Finding the pressure at which ZrSiC2 (R3m) reaches a target density

The density of ZrSiC2 (R3m) depends on the pressure. Using LDA in SIESTA, we search for the setting that brings it to 4.83 g/cm³, within 0.02 g/cm³. Runs are available at 0, 5, 10 and 20 GPa and at no other settings.

The run at 20 GPa serves as a starting point and gives 5.04 g/cm³.

It is known that pressure raises the density. With the present value too high, the search therefore continues with 5 GPa, and the result is 4.70 g/cm³.

From the last two runs, a linear estimate gives about 10.7 GPa. The next run is made at 10 GPa, the setting closest to it, with the result 4.82 g/cm³.

The result falls within the tolerance, and the search stops after three runs.